The aim is to find which of 12 films with (10-10) faces has an ionisation energy of 5.295 eV, within 0.080 eV. The ionisation energy is calculated with LDA in Quantum ESPRESSO 7.5, one candidate at a time. The table lists the band gap of the candidates, taken from earlier calculations.

| candidate | crystal structure | film | band gap (eV) |
|---|---|---|---|
| InN(10-10) | wurtzite | 6.1 Å | 0.62 |
| GaCuO2(10-10) | P6_3/mmc | 10.2 Å | 0.86 |
| SiGe3(10-10) | P6_3mc | 10.2 Å, H-capped | 0.71 |
| MgSn2Br6(10-10) | P-31m | 6.1 Å | 2.24 |
| RbFeMo2O8(10-10) | P-3m1 | 9.7 Å | 0.51 |
| InSb(10-10) | wurtzite | 3.9 Å | 1.10 |
| AlP(10-10) | wurtzite | 16.6 Å | 1.68 |
| Ga3SbAs2(10-10) | – | 10 Å, Sb at the surface | 0.16 |
| GaInO3(10-10) | P6_3/mmc | 5.7 Å | 1.46 |
| SiC(10-10) | wurtzite | 8.0 Å, H-capped | 2.82 |
| Cs2ZrF6(10-10) | P-3m1 | 16.1 Å | 6.84 |
| ScAlN2(10-10) | R-3m | 3.5 Å | 1.63 |

In films with (10-10) faces, earlier results link a larger band gap mostly to a higher ionisation energy. This trend guides which candidate comes next.

AlP(10-10) comes first and gives 5.814 eV.

The value is above the target. A candidate with a smaller band gap, InN(10-10) at 0.62 eV, gives 5.440 eV.

The last two results, joined by a straight line, point to a band gap of about 0.21 eV. The nearest candidate left is Ga3SbAs2(10-10) (0.16 eV), which gives 4.296 eV.

A linear estimate from the last two results gives a band gap of about 0.56 eV. The closest remaining candidate, RbFeMo2O8(10-10) at 0.51 eV, yields 5.234 eV.

This crystal satisfies the target within tolerance and is the one sought.